Effect of share of Zn replaced by Cd on the lattice parameter a of Mg2Zn3O5 (Imm2)

The target is a lattice parameter a of 3.340 Å for Mg2Zn3O5 (Imm2), within 0.008 Å. To find the share of Zn replaced by Cd that gives it, runs with PBEsol in Quantum ESPRESSO 7.5 were made. For this search, the permitted settings are 0, 33.3, 66.7 and 100 % and no others.

The first run, at 0 %, gives 3.239 Å. A value that is too low, from a first run at an extreme setting, leaves settings on one side only. Next in line was 66.7 %, which gave 3.342 Å. This lies within the tolerance, and the search ends here. For exactly 3.340 Å, interpolation between the runs suggests a setting of about 65.4 %.